Which of 11 crystals that contain aluminium reaches a minimum direct gap of 0.776 eV, within 0.090 eV? To answer this, the minimum direct gap is calculated with LDA in CP2K, one candidate after another. The calculations start from crystal structures that had already been relaxed with PBEsol. Each candidate's mean atomic mass is available beforehand and is given in the following table.

| candidate | structure | mean atomic mass (u) |
|---|---|---|
| Y3Al2InN6 | Cm | 43.3 |
| Al3GaB2P6 | P31m | 29.8 |
| AlGaCu2O4 | P-3m1 | 36.0 |
| Al2InN3 | Cmc2_1 | 35.1 |
| AlAgO2 | R-3m | 41.7 |
| ZnAl2O4 | spinel | 26.2 |
| Al2GaN3 | P6_3mc | 27.6 |
| Al2GaIn3As3P3 | Cm | 65.5 |
| YAlGaN3 | Imm2 | 37.9 |
| Al2GaB2N5 | Cm | 21.5 |
| Al3InO6 | Pc | 29.2 |

Previous results for crystals that contain aluminium suggest an opposing trend: where the mean atomic mass is higher, the minimum direct gap is mostly smaller, and the search draws on this.

For the first candidate, Al3InO6, the result is 3.526 eV.

The result is too high, so a candidate with a higher mean atomic mass is needed, and Y3Al2InN6, at 43.3 u, gives 1.409 eV.

Because the value exceeds the target, Al2GaIn3As3P3 is tried next, since its mean atomic mass of 65.5 u is higher. It returns 0.814 eV.

The search therefore ends with this crystal, which matches the target of 0.776 eV after three runs.